## Finding the pressure that sets the lattice parameter a of BP (zinc blende)

This search finds the pressure for which the lattice parameter a of BP (zinc blende) equals 4.506 Å within 0.003 Å. Calculations: PET-MAD-S 1.6, UPET 0.3.1. The available settings are 0, 2, 4, 6 and 8 GPa. No other settings can be run.

We start at 8 GPa. The result is 4.475 Å.
Because pressure usually shortens the lattice parameters, a result that is too low calls for a move toward 4 GPa. That run gives 4.506 Å.
That is close enough to 4.506 Å. The search stops after two runs.